Selecting a crystal by effective electron mass from a set of sheets that contain aluminium

Consider 9 sheets that contain aluminium. Using PBEsol in VASP 6.6.1, we calculate the effective electron mass candidate by candidate until one reaches 0.463 mₑ within 0.009 mₑ. We start from what earlier calculations have already established, namely the band gap of each candidate, given in the table that follows.

```
candidate       band gap (eV)
Al5GaTe2Se4              1.72
Al2In2SeS3               2.19
AlGaO3                   1.52
Al2PBr                   0.46
AlN                      2.98
Al2GaIn3S6               2.12
AlGa3In4Se2S6            2.05
AlGaAu2Te2Se2            0.40
Al3GaIn2Te2Se4           1.88
```

For sheets that contain aluminium, earlier results indicate that band gap and effective electron mass mostly rise together: those with a larger band gap tend to have a larger effective electron mass. We let this steer the search.

The search opens with Al3GaIn2Te2Se4, whose effective electron mass is 0.476 mₑ. Since the result is too high, we choose Al5GaTe2Se4, whose band gap of 1.72 eV is smaller. The calculation gives 0.459 mₑ. We have therefore found the crystal we were looking for, after two runs in total.